Search among crystals that contain iodine for a crystal with the wanted Young's modulus

Which of these 12 crystals that contain iodine comes to a Young's modulus of 34.66 GPa within 1.00 GPa? Candidates are taken one at a time, with PET-OMAD-S calculations in UPET.

The table below gives the mean nearest-neighbour distance of every candidate, taken from earlier calculations.

\begin{tabular}{lr}
\hline
candidate & mean nearest-neighbour distance (Å) \\
\hline
CsRb3I4 (Pm-3m) & 3.6964 \\
Li2HgI4 (P-42m) & 2.7462 \\
Na2IBr (P4/mmm) & 3.0902 \\
Cu4ICl3 (P-43m) & 2.3353 \\
Cu2IBr (P-4m2) & 2.4750 \\
Na4I3Br (Pm-3m) & 3.1529 \\
LaSc2S4I (P4/mmm) & 2.5876 \\
Cu2HgI4 (P-42m) & 2.6172 \\
CsNa3I4 (Pm-3m) & 3.4547 \\
LiIO3 (P6\_3) & 1.9276 \\
Tl2IBr (P4/mmm) & 3.3657 \\
Na4HI3 (Pm-3m) & 3.1164 \\
\hline
\end{tabular}

The choice is steered by earlier results for crystals that contain iodine, in which mean nearest-neighbour distance and Young's modulus mostly move in opposite directions, a larger mean nearest-neighbour distance going with a lower Young's modulus.

First up is CsRb3I4, which gives 11.50 GPa. Below target, hence a candidate with a smaller mean nearest-neighbour distance: Na2IBr, with 3.0902 Å, giving 25.66 GPa. A straight line through the last two results puts the target at a mean nearest-neighbour distance of about 2.7049 Å. Of those left, Li2HgI4 (2.7462 Å) is nearest, and it gives 11.89 GPa. Against expectation, Li2HgI4 lands further from the target. Mean nearest-neighbour distance is evidently not the only factor, and the search continues. As the result is below the target, the next candidate should have a smaller mean nearest-neighbour distance. LiIO3, at 1.9276 Å, comes out at 72.01 GPa. The last two results, joined by a straight line, point to a mean nearest-neighbour distance of about 2.4362 Å. Running Cu2IBr (2.4750 Å), the nearest remaining, gives 39.23 GPa. On a straight line through the last two results, the target would lie at a mean nearest-neighbour distance of roughly 2.5513 Å. Among the remaining candidates LaSc2S4I comes closest, with 2.5876 Å. It gives 35.12 GPa. LaSc2S4I gives 35.12 GPa, close enough to 34.66 GPa. Search closed after six runs.